Search for the biaxial strain in the (001) plane that gives AlGa2InSb4 (Pmm2) the wanted minimum direct gap

The aim is to find the biaxial strain in the (001) plane at which AlGa2InSb4 (Pmm2) has a minimum direct gap of 0.63 eV (within 0.01 eV), using r2SCAN calculations carried out with the unnamed code. Runs are restricted to -2.4, -1.6, -0.8 and 0 %.

At 0 %, the initial value is 0.54 eV. At the outermost setting the value already fell short of the target, which leaves settings on one side only. Of these, -0.8 % is run next, with a result of 0.58 eV. Joining the last two runs by a straight line gives an estimate of about -1.80 %, and the closest setting that can be used, -1.6 %, gives 0.60 eV. A linear estimate from the last two points puts the target near -2.80 %, so the next run is at -2.4 %, the closest available setting. It yields 0.63 eV. That is close enough to 0.63 eV, and the search concludes after four runs.

All runs described above are listed below in the order in which they were made.

```
strain (%)  minimum direct gap (eV)
0                              0.54
-0.8                           0.58
-1.6                           0.60
-2.4                           0.63
```